The band gap of Sr3GeS (P3m1) depends on the biaxial strain in the (0001) plane, and the task is to find the setting at which it equals 0.307 eV within 0.006 eV. All calculations use AM05 in VASP. The crystal structures used here had been relaxed beforehand with PBEsol. For this question, the available settings are 0, +1, +2 and +3 %. Runs at any setting in between cannot be made.

The initial run is made at 0 % and gives 0.326 eV. The search began at one of the two extreme settings, and the value obtained there was too high. This leaves only the settings on a single side as options, and +2 % was run next. It gave 0.275 eV.

The last two runs define a straight line that crosses the target at about +0.7 %. Of the available settings, +1 % is closest, and it yields 0.308 eV. This is close enough to the target to end the search, which took three runs in total.

The table below lists all of the runs described above, in the order in which they were carried out.

| strain (%) | band gap (eV) |
|---|---|
| 0 | 0.326 |
| 2 | 0.275 |
| 1 | 0.308 |